On the biaxial strain in the (010) plane required for a prescribed minimum direct gap of AlGa4P5 (Imm2)

The aim is to identify the biaxial strain in the (010) plane for which AlGa4P5 (Imm2) exhibits a minimum direct gap of 1.493 eV within 0.010 eV. The calculations employ PBEsol as implemented in GPAW. Prior to these calculations, all structures had been relaxed using PBE. The set of settings at which runs were possible comprises -1.5, -1, -0.5 and 0 % and no others.

The first run, at 0 %, gives 1.637 eV. A result that is too high at the outermost setting leaves only one direction open. The subsequent run therefore used -0.5 %, for which the value was 1.577 eV. A straight line through the last two runs reaches the target at approximately -1.20 %. The nearest available setting, -1 %, gives 1.496 eV. This falls within the tolerance, and the search is accordingly concluded.

For reference, the complete sequence of runs is given in the following table.

<table>
<tr><th>strain (%)</th><th>minimum direct gap (eV)</th></tr>
<tr><td>0</td><td>1.637</td></tr>
<tr><td>-0.5</td><td>1.577</td></tr>
<tr><td>-1</td><td>1.496</td></tr>
</table>